For MoSi2 (I4/mmm), the question was at which pressure its transverse speed of sound would equal 5.581 km/s, within 0.005 km/s. It was answered with PBEsol calculations run in VASP. No runs were possible at settings other than 0, 1.5, 3, 4.5 and 6 GPa.

The first calculation was done at 3 GPa and gave 5.528 km/s. The value fell short of the target, and one run alone gave no direction. A run at 4.5 GPa followed and gave 5.555 km/s.

A linear estimate from the last two runs put the target at about 5.9 GPa, so the next run was at 6 GPa, the closest setting available. It gave 5.580 km/s. The result matched the target of 5.581 km/s within the tolerance, and no further runs were made.